At what biaxial strain in the (0001) plane does the maximum atomic spin moment of TiReMo2S8 (P3m1) come to 0.086 μB, within 0.020 μB? The runs below, done with PBE+D3(BJ) in VASP 6.6.1, answer this. I should say that runs are possible at 0, +1, +2 and +3 % and at nothing in between.

Starting at 0 %, the result was 0.474 μB. The first run was at one end of the available settings, and its result came out too high. That leaves only the settings on one side, so the next run used +1 %, which gives 0.469 μB. That is an improvement, but not yet enough, so the next setting was +2 %, further in the same direction. It gave 0.414 μB. The direction was right, but the step was too small. The next run, at +3 %, gave 0.091 μB. This result is close enough to 0.086 μB, so no further runs are needed. The search took four runs in total.